### Target lattice parameter c for Rb2KNb3O9 (P3m1): a scan over pressure

We seek the pressure for which the lattice parameter c of Rb2KNb3O9 (P3m1) equals 6.954 Å within 0.009 Å. The calculations are done with PBEsol using VASP 6.6.1. Only the settings 0, 3, 6 and 12 GPa were available for the runs.

Run one is at 0 GPa, with a result of 7.014 Å. The value obtained so far is too high. Since pressure usually shortens the lattice parameters, the search moves to 6 GPa. This run gives 6.906 Å. Fitting a straight line to the last two runs points to about 3.3 GPa. We take 3 GPa as the nearest option. The result is 6.954 Å. This is close enough to the target value of 6.954 Å. The search therefore ends.